# Setting the density of Zn3CdS4 (Pm) by biaxial strain in the (100) plane

For Zn3CdS4 (Pm), I searched for the biaxial strain in the (100) plane that gives a density of 4.285 g/cm³, within 0.007 g/cm³. The runs used PET-OMat-S in UPET. The runs are limited to -2.4, -1.6, -0.8 and 0 %.

The first run, at 0 %, gives 4.194 g/cm³. Right now the value is too low. Since stretching a crystal usually lowers its density, I moved to -0.8 %. The value there is 4.240 g/cm³. From the last two runs, a linear estimate gives about -1.58 %. The closest available choice is -1.6 %. The result there is 4.286 g/cm³. That is within the tolerance, so the search stops here.